## A search of crystals of space group P6_3/mmc that contain nitrogen for a specified shear modulus

Among 10 crystals of space group P6_3/mmc that contain nitrogen, one is sought whose shear modulus equals 188 GPa within 5 GPa. The candidates are calculated one after the other with PET-MAD-S 1.6 in UPET 0.3.1. The values of mean nearest-neighbour distance from earlier calculations are collected in the following table.

```json
[
  {"candidate": "ScN", "mean nearest-neighbour distance (Å)": 2.139},
  {"candidate": "AlWN2", "mean nearest-neighbour distance (Å)": 2.076},
  {"candidate": "Ti2SiN", "mean nearest-neighbour distance (Å)": 2.231},
  {"candidate": "Zr2RuN", "mean nearest-neighbour distance (Å)": 2.416},
  {"candidate": "Hf4AlN3", "mean nearest-neighbour distance (Å)": 2.331},
  {"candidate": "NbMo2N3", "mean nearest-neighbour distance (Å)": 2.188},
  {"candidate": "CaCuN", "mean nearest-neighbour distance (Å)": 2.286},
  {"candidate": "Hf2SN2", "mean nearest-neighbour distance (Å)": 2.251},
  {"candidate": "MgReN2", "mean nearest-neighbour distance (Å)": 2.121},
  {"candidate": "TaMo2N3", "mean nearest-neighbour distance (Å)": 2.191}
]
```

Among crystals of space group P6_3/mmc that contain nitrogen, the shear modulus has in earlier results mostly fallen as the mean nearest-neighbour distance rises, and the search is guided accordingly.

The search begins with Zr2RuN. Its shear modulus is calculated to be 86 GPa.

The value is too low. Taking Ti2SiN next, whose mean nearest-neighbour distance is 2.231 Å and thus smaller, gives 104 GPa.

The result lies below the target. The next choice is therefore AlWN2, whose mean nearest-neighbour distance of 2.076 Å is smaller. Its result is 189 GPa.

The result matches the target of 188 GPa within the tolerance, so this crystal is the one looked for, found after three runs.